Identification of a crystal with a specified ionisation energy among films with (110) faces

The aim is to identify which of 13 films with (110) faces has an ionisation energy of 4.439 eV within 0.100 eV. Candidates are calculated one after another with PBE in SIESTA. The crystal structures used here had been relaxed beforehand with PBEsol.

Values of band gap from earlier calculations are given for each candidate in the following table.

| candidate | crystal structure | film | band gap (eV) |
|---|---|---|---|
| Na3Li3I2Cl4(110) | P2/m | 10.4 Å | 3.452 |
| CdGeAs2(110) | I-42d | 6.3 Å | 0.372 |
| InN(110) | zinc blende | 3.5 Å | 1.372 |
| ScInN2(110) | P4/mmm | 9.1 Å | 0.178 |
| Cs2NiF6(110) | Fm-3m | 6.2 Å | 1.717 |
| SiGe(110) | zinc blende | 11.7 Å, H-capped | 1.049 |
| NaLaS2(110) | I4_1/amd | 4.1 Å | 3.000 |
| Ca3BN3(110) | P4/mmm | 10.0 Å | 0.938 |
| AlP(110) | – | 10 Å, P at the surface | 0.955 |
| Pb4Se3S(110) | P4/mmm | 9.1 Å | 0.755 |
| Y2Sc2InN5(110) | I4mm | 4.7 Å | 0.674 |
| AlGaO3(110) | C2/m | 11.6 Å | 1.945 |
| NbP(110) | I4_1md | 8.2 Å | 0.000 |

For films with (110) faces, it is known from earlier results that a larger band gap is mostly accompanied by a higher ionisation energy. This trend is used to select the next candidate.

As the first candidate, Ca3BN3(110) is calculated, and its ionisation energy comes out as 2.326 eV. The last result falls short of the target. A candidate with a larger band gap is therefore calculated: NaLaS2(110) (3.000 eV), which yields 4.723 eV. A smaller band gap is sought in the next candidate because the last result lies above the target. This leads to AlGaO3(110), with 1.945 eV, which gives 5.811 eV. The calculation of AlGaO3(110) does not follow the rule of thumb, as the result moved away from the target. Other factors besides the band gap are thus involved, and the search continues. A smaller band gap is sought in the next candidate because the last result lies above the target. This leads to SiGe(110), with 1.049 eV, which gives 4.445 eV. The target is thereby met within the tolerance, and this crystal is taken as the one looked for.